Matching a wanted minimum optical phonon frequency within crystals of space group R-3 that contain sulfur

Out of 8 crystals of space group R-3 that contain sulfur, we want the one with a minimum optical phonon frequency of 151.7 cm⁻¹, within 3.0 cm⁻¹. Candidates are calculated in turn with PBEsol, using VASP.

For all candidates the mean atomic mass is known in advance:

```
candidate,mean atomic mass (u)
Mg6TeSO12,25
TeSO6,32
AlGaS3,39
AlInS3,48
Mg6WSO12,28
MgGeS3,39
MgSiS3,30
MgTiS3,34
```

We can use what is known for crystals of space group R-3 that contain sulfur. In earlier results, those with a higher mean atomic mass mostly had a lower minimum optical phonon frequency, so that is how we pick.

1. For AlGaS3, the first candidate, the minimum optical phonon frequency is 85.6 cm⁻¹.
2. Since that is too low, we choose MgSiS3, with a lower mean atomic mass of 30 u, and obtain 151.2 cm⁻¹.

That matches the target 151.7 cm⁻¹ within the tolerance, so this is the crystal we wanted.